### Mg2NF (I4_1/amd): the biaxial strain in the (110) plane required for a specified in-plane stress

Calculations with PBEsol in VASP were used to establish the biaxial strain in the (110) plane at which Mg2NF (I4_1/amd) attained an in-plane stress of -5.492 GPa, with a tolerance of 0.500 GPa. The grid of settings comprised -2, -1, +1 and +2 % only.

The first run, at +1 %, gave 2.416 GPa. The result was too high. It is known that more stretching needs more tensile stress. The search therefore moved to -1 %, and this run gave -2.554 GPa.

A straight line through the last two runs reached the target at about -2.2 %. The nearest available setting was -2 %, which gave -5.257 GPa. This agreed with the target of -5.492 GPa within the tolerance, and no more runs were needed after three runs.